Which of 15 crystals that contain yttrium has a Young's modulus of 310.43 GPa, within 10.00 GPa? We calculate the Young's modulus one candidate at a time with PET-OMAD-S in UPET 0.3.1. The table lists the formation energy of each candidate from earlier calculations.

| candidate | structure | formation energy (eV/atom) |
|---|---|---|
| K3LaY2Te6 | C2/m | -1.3744 |
| Y3ScPt4Sb4 | P-43m | -1.2159 |
| YSc2AlN4 | Cm | -1.7300 |
| Y3Ag2Ir | P-3m1 | -0.5169 |
| YSc2In2N5 | Amm2 | -1.0841 |
| YSc2Al2InN6 | P1 | -1.3508 |
| Y3Sc2InAs6 | P3m1 | -1.2187 |
| Y3In2Ag | P-3m1 | -0.4733 |
| YMg2SbC | P4/mmm | -0.4335 |
| YHf2Nb | Pmm2 | 0.2134 |
| YScInN3 | P3m1 | -1.2398 |
| Y2ScGaN4 | R3m | -1.4316 |
| YSc2Al3N6 | P3m1 | -1.5617 |
| YScIn2N4 | P2/m | -0.8921 |
| YSc3InN5 | Imm2 | -1.5556 |

Earlier results show a trend for crystals that contain yttrium. A higher formation energy usually comes with a lower Young's modulus. We choose candidates with this in mind.

We calculate K3LaY2Te6 first and get 38.15 GPa. The value is below the target. We move to a lower formation energy and try YSc2AlN4 (-1.7300 eV/atom), which gives 306.69 GPa. The result meets the target of 310.43 GPa, so this is our crystal.